For ZrPbSeO2 (P4/mmm), the goal is a band gap of 1.75 eV within 0.01 eV, and the pressure that gives it is sought through GLLB-SC calculations in GPAW. Structures used here come from an earlier relaxation with PBEsol. The available settings were limited to 0, 2.5, 5 and 7.5 GPa.

With the setting at 0 GPa, the first result is 1.87 eV. With the first setting already at the limit of the range and its result too high, every remaining candidate lies on one side. Next in line is 2.5 GPa, with a result of 1.81 eV.

According to a straight line through the two latest runs, the target should be met near 5.0 GPa. The nearest setting, 5 GPa, gives 1.75 eV. With this value inside the tolerance, the search stops after three runs.